Among 10 crystals of space group P3m1, we seek one with a density of 4.015 g/cm³ to within 0.200 g/cm³, calculating the density with MACE-MPA-0 in MACE 0.3.16 for one candidate at a time.

Each candidate is listed below together with its mean atomic mass, which is known beforehand.

```
candidate    mean atomic mass (u)
ScGa4BN6                     34.9
Al4B4Sb5As3                  61.5
AlIn5Pt3                    131.8
CaGaSnH                      57.4
AlCuAg2                      76.6
Cu2SeO                       55.5
CoNiSi                       48.6
Co2NiRu                      69.4
InAgSe2                      95.2
Si4SnC5                      29.1
```

The choice of candidates is guided by the observation, from earlier results for crystals of space group P3m1, that a higher mean atomic mass tends to coincide with a higher density.

For the first candidate, AlIn5Pt3, the calculated density is 9.999 g/cm³. The result is above the target, so CoNiSi, with a lower mean atomic mass of 48.6 u, is calculated next and gives 7.509 g/cm³. As this exceeds the target, a crystal with a lower mean atomic mass is chosen next: Si4SnC5, with 29.1 u, which gives 4.151 g/cm³. This crystal therefore meets the criterion of 4.015 g/cm³, and the search concludes after three runs.